MACE-MPA-0 calculations in MACE locate the share of Ti replaced by Zr that gives Ti4Al3Ga (Pmmm) a bulk modulus of 116.58 GPa, within 0.50 GPa. The setup permits calculations at 25, 50, 75 and 100 % and at no other settings.

The first run, at 100 %, gives 107.53 GPa.

The search opens at the extreme end of the range, and the result there is too low. That leaves settings on one side only. We run 50 % next and obtain 111.98 GPa.

Progress is in the right direction but insufficient, so we push on to 25 %. This gives 116.90 GPa.

That result meets the tolerance, and the search ends after three runs.

Interpolating between the runs, exactly 116.58 GPa would occur at about 26.6 %.